Finding the strain along [010] under uniaxial stress at which BaTiO3 (Amm2) has the wanted band gap

For BaTiO3 (Amm2), the task is to tune the strain along [010] under uniaxial stress until the band gap is 4.149 eV, within 0.020 eV. Each setting is calculated with G0W0@PBE in ABINIT. The crystal structures were relaxed beforehand with PBE, a different method from the one used for these values. The setup allows runs at 0, +1, +2 and +3 % only, and nothing in between.

The first run, at 0 %, gives 4.048 eV. The first run already used the setting at the end of the range, and its value came out too low. Only settings on one side remain, so the next run used +1 %, which gave 4.151 eV. This result is inside the tolerance, so the search is complete. Between the runs, an interpolation suggests that 4.149 eV would be hit at about +0.98 %.